### Finding the pressure that gives MnSnO3 (R-3) a chosen lattice parameter a

The pressure is adjusted until the lattice parameter a of MnSnO3 (R-3) lies within 0.003 Å of 5.400 Å. Each run uses PET-OMat-S as implemented in UPET. The calculations are available only at the following settings: 0, 2.5, 5 and 7.5 GPa.

The search begins at 0 GPa, which gives 5.444 Å. The last result was too high. The correction follows from the fact that pressure usually shortens the lattice parameters. The next run was made at 2.5 GPa. This gave 5.422 Å. Drawing a straight line through the last two points places the target near 5.0 GPa. At 5 GPa, the nearest setting, the result is 5.402 Å. This result lies within the tolerance, so the search ends here.

The runs described above are summarised below in chronological order.

| pressure (GPa) | a (Å) |
|---|---|
| 0 | 5.444 |
| 2.5 | 5.422 |
| 5 | 5.402 |